## Search over pressure for a chosen lattice parameter a of TiIr3 (Cu3Au type)

The aim was to find the pressure at which the lattice parameter a of TiIr3 (Cu3Au type) reached 3.8480 Å, within 0.0020 Å. This was determined by calculations with TPSS in VASP 6.6.1. Calculations could be carried out only at 0, 2, 4, 6 and 8 GPa.

The run at 4 GPa came first and gave 3.8412 Å.

The result up to this point was too low. Because pressure usually shortens the lattice parameters, the setting was changed to 2 GPa. This gave 3.8490 Å. This lay within the tolerance, and no further settings were tried.